For Co3NiSi8 (Cmmm), a mean nearest-neighbour distance of 2.2644 Å is targeted, with a tolerance of 0.0030 Å. The pressure is varied, and each setting is calculated with PBE in SIESTA 5.4.2. The available runs cover the settings 0, 5, 10 and 15 GPa. No other setting can be run.

The search begins at 10 GPa, which gives 2.2825 Å. It is known that pressure usually brings the atoms closer together. With the current value too high, this fixes the side on which the next setting lies. The run at 15 GPa gave 2.2658 Å. With this result, the target of 2.2644 Å is met within the tolerance. The search is complete.